For InS (R-3m), the volume per atom is to be brought to 29.587 Å³, within 0.200 Å³, by choosing the share of S replaced by Se. Calculations with HSE06+D3 in VASP at different settings settle the question. Here the available settings are 0, 12.5, 62.5, 87.5 and 100 %, and results exist for no others.

The search opens with a run at 87.5 %, which gives 29.901 Å³. The value is above the target, but one run alone does not show the direction, so we try 100 % next and obtain 30.307 Å³.

The last step went the wrong way, so the next run is at 62.5 %, on the other side. It gives 29.087 Å³. No available setting meets the tolerance. The settings 62.5 % and 87.5 % are neighbours and their results bracket 29.587 Å³, but both miss it by too much. The best we can offer is 87.5 %, which gives 29.901 Å³, while linear interpolation between the two places the target at roughly 78 %.